**Finding the biaxial strain in the (0001) plane that gives ZrHfC2 (R-3m) a chosen volume per atom**

The question here is at which biaxial strain in the (0001) plane the volume per atom of ZrHfC2 (R-3m) reaches 12.473 Å³, within 0.040 Å³. I answered it with PET-MAD-S 1.6 calculations in UPET 0.3.1. The set of possible settings is -2, -1, 0, +1 and +2 %, and no others can be run.

A first run is made at 0 %. It gives 12.836 Å³. So far the result is too high. Since stretching a crystal usually gives it more volume, the next setting should be -1 %. The run with -1 % gives 12.648 Å³. A linear estimate from the last two runs puts the target near -1.9 %. The closest setting I can use is -2 %. The result there is 12.459 Å³. The target of 12.473 Å³ is met within the tolerance. The search took three runs.